The target is a lattice parameter a of 8.938 Å for KAu4Sn2 (I4/mcm), with a tolerance of 0.005 Å. Runs with PBE in VASP are made at different values of the share of Sn replaced by Ge until it is met. Runs can be carried out at 0, 25, 50, 75 and 100 %, and at no other setting.

The initial run is made at 25 % and gives 9.024 Å. Since the value is too high and one run gives no trend, a further run follows at 0 %. It gives 9.071 Å.

Drawing a straight line through the two latest points places the target near 71 %. The run is made at 75 %, the nearest available setting, and gives 8.950 Å. The last step went the right way but not far enough. The next run is at 100 %, further on. It gives 8.938 Å. The target of 8.938 Å is thus met within the tolerance. The search ends after four runs.